## The strain along [001] under uniaxial stress that gives Si5Ge2C3 (Imm2) a chosen volume per atom

At which strain along [001] under uniaxial stress does the volume per atom of Si5Ge2C3 (Imm2) come to 13.74 Å³, within 0.01 Å³? Calculations with PET-MAD-S 1.6 in UPET answer this. Runs are possible at 0, +1, +2 and +3 % only.

At 0 %, the first calculation gives 13.63 Å³. The current value is too low. It is known that stretching a crystal usually gives it more volume. This points the search to +2 %, and the run there gives 13.74 Å³. With this result inside the tolerance, the search concludes after two runs.